We are given 13 films that contain tin and need one with a work function of 3.79 eV, to within 0.03 eV. Candidates are calculated one by one using PBEsol in GPAW. Here are the candidates together with their mean nearest-neighbour distance, taken from earlier calculations.

```
candidate        crystal structure                     film  mean nearest-neighbour distance (Å)
Cu2Au2SnSb(001)                  –  13 Å, Sb at the surface                                2.701
Ga10Sn3C2(0001)                  –  12 Å, Sn at the surface                                2.203
In3Pt2Sn(111)                    –  15 Å, Sn at the surface                                2.749
Li2Sn5(100)                 P4/mbm                   15.3 Å                                2.974
LiMgPdSn(110)                F-43m                    6.8 Å                                2.706
MnNi2Sn(110)               Heusler                    8.4 Å                                2.506
VGeSn(010)                    Fdd2                    4.5 Å                                2.548
CoPdSn2(10-10)               P-3m1                    6.8 Å                                2.530
PtSn4(001)                    Ccce                    9.6 Å                                2.683
Ag2PdSn(010)                P2_1/m                    4.7 Å                                2.726
YAuSn(110)            half-Heusler                    7.0 Å                                2.841
CdRh2Sn(110)               Heusler                    6.8 Å                                2.699
SnPbSe2(11-20)                R-3m                    6.4 Å                                2.885
```

Here we rely on earlier results for films that contain tin, in which a larger mean nearest-neighbour distance mostly goes together with a smaller work function. Starting with MnNi2Sn(110), the calculation gives a work function of 4.52 eV. To bring the value down, Li2Sn5(100) is calculated (mean nearest-neighbour distance 2.974 Å, larger): 3.79 eV. With this crystal the search ends after two runs.